# Target minimum direct gap for MgZnO2 (R-3m): search over biaxial strain in the (0001) plane

Calculations with PBE+D3(BJ) in Quantum ESPRESSO are used to determine the biaxial strain in the (0001) plane at which the minimum direct gap of MgZnO2 (R-3m) equals 3.02 eV, within 0.01 eV. Calculations are available only at the following settings: -1.5, -1, -0.5 and 0 %.

At 0 %, the first run yields 2.96 eV. The first run used the extreme setting at one end of the available range, and its value was already too low. Only settings on one side of it could therefore raise the value, and the next run used −0.5 %, which gave 2.99 eV. The linear estimate from the last two runs is about −1.00 %. The run is made at −1 %, the nearest available setting, and gives 3.02 eV. This meets the target within the tolerance. In total, three runs were needed.